Which of 12 crystals that contain oxygen has a refractive index at 589 nm of 1.770, within 0.030? The refractive index at 589 nm is calculated with SCAN in VASP 6.6.1, one candidate at a time.

The table below collects the band gap of the candidates, as found in earlier calculations.

```
candidate   structure  band gap (eV)
BeO          P4_2/mnm           8.11
MgSiO3           Cmcm           6.03
Ba3SnO4          Amm2           1.98
SrCaSn2O6      P4/mmm           2.30
LiNbO3           P4mm           2.24
Ca2GeO4        I4/mmm           3.79
BaHfSb2O8       P-3m1           3.02
NaNbO3           P4mm           2.09
LaTaSn2O6       Fm-3m           1.51
Ba2SnO4        I4/mmm           3.37
Ta2PbBi2O9     I4/mmm           2.07
LaAlO3           R-3c           4.47
```

Since earlier results for crystals that contain oxygen show that those with a larger band gap mostly have a lower refractive index at 589 nm, the band gap of each candidate offered a guide to where its refractive index at 589 nm would lie. For the first candidate, Ca2GeO4, the calculated refractive index at 589 nm is 1.956. The result is too high. Turning to a larger band gap, the next candidate is LaAlO3 (4.47 eV), which gives 2.108. The result for LaAlO3 moved away from the target, against the rule of thumb, so the band gap is not all that counts. The search continues. With the value too high, a candidate with a larger band gap follows. MgSiO3, whose band gap is 6.03 eV, gives 1.765. This is the crystal sought, since its result meets the target of 1.770.